# Matching a wanted formation energy within crystals that contain copper

Which of 12 crystals that contain copper has a formation energy of -1.192 eV/atom, within 0.070 eV/atom? The formation energy is calculated for one candidate at a time with r2SCAN+rVV10 in the unnamed code.

Each candidate's mean atomic mass is already known. The table below lists these values.

| candidate | mean atomic mass (u) |
|---|---|
| Ta2CuP3F3 (Cm) | 63.93 |
| SrCu2O2 (I4_1/amd) | 49.34 |
| Nb2Al3Cu (P6_3/mmc) | 55.05 |
| InCuAu2 (I4/mmm) | 143.08 |
| ZrCu (Cmcm) | 77.39 |
| CuAg3 (I4/mmm) | 96.79 |
| AlCu2AgTe4 (I-42m) | 96.54 |
| Al3NiCuRu (Cmcm) | 50.71 |
| Nb4Cu2O11 (C2/m) | 39.69 |
| In3Ni2Cu (Cmmm) | 87.57 |
| In2NiCu7Ag2 (Pmm2) | 79.07 |
| SrCuSeO (Cmcm) | 61.53 |

The choice of candidates is guided by earlier results for crystals that contain copper: there, a higher mean atomic mass mostly comes with a higher formation energy.

The first calculation is for In2NiCu7Ag2. Its formation energy comes out as 0.076 eV/atom. The last result exceeds the target, so Nb4Cu2O11 is calculated next, with a lower mean atomic mass of 39.69 u. It gives -2.413 eV/atom. The last two results, joined by a straight line, meet the target at a mean atomic mass of about 59.01 u. Of the remaining crystals, SrCuSeO (61.53 u) is closest. It gives -1.473 eV/atom. From the last two points, a straight line predicts a mean atomic mass of roughly 68.06 u. The nearest remaining crystal is Ta2CuP3F3, with 63.93 u. It yields -1.193 eV/atom. The search is complete after four runs, because this crystal matches the target within the tolerance.